### Adjusting the biaxial strain in the (001) plane to obtain a given volume per atom in ZnSe (zinc blende)

At which biaxial strain in the (001) plane does the volume per atom of ZnSe (zinc blende) come to 21.86 Å³, within 0.05 Å³? I answered this with calculations using Stillinger-Weber in LAMMPS. Only -4.5, -3, -1.5 and 0 % can be used as settings.

I started at 0 %, which gives 22.77 Å³. The value so far is too high. Since stretching a crystal usually gives it more volume, I moved to -1.5 %, which gave 22.44 Å³.

Drawing a straight line through the two most recent results puts the target at roughly -4.1 %. The nearest setting I can use is -4.5 %. It gives 21.84 Å³. With 21.84 Å³ at -4.5 %, the target is met after three runs.